B4SbAs3 (Cm): finding the biaxial strain in the (001) plane that gives the wanted density

To find the biaxial strain in the (001) plane at which the density of B4SbAs3 (Cm) comes to 5.694 g/cm³ (within 0.010 g/cm³), I ran AM05 calculations in SIESTA 5.4.2. Runs were only possible at -3, -2, -1 and 0 %, so the answer is limited to those points.

At 0 %, the first calculation comes out at 5.426 g/cm³.
Given that stretching a crystal usually lowers its density and that the result is too low, -2 % is next. That run returned 5.600 g/cm³.
A straight line through the last two runs reaches the target at about -3.1 %. The nearest available setting is -3 %, which gives 5.691 g/cm³.
That is within tolerance of the target, so the search stops here.